The share of In replaced by Al is sought at which In2O3 (R-3c) has an electronic permittivity of 3.93 (tolerance 0.10). Runs are done with LDA in VASP 6.6.1. No settings other than 0, 25, 50, 75 and 100 % can be run.

Starting at 25 %, the result is 4.46. Too high. With one point the trend is unknown, so 75 % is tried next, giving 3.64.

By a linear estimate the target lies at about 57 %. The nearest setting, 50 %, is run next and gives 4.13. Between 50 % and 75 % there is no further setting to try, and the target of 3.93 sits between their results without either being close enough. The nearest value is 4.13, from 50 %. Interpolation between the two points puts the target at about 60 %.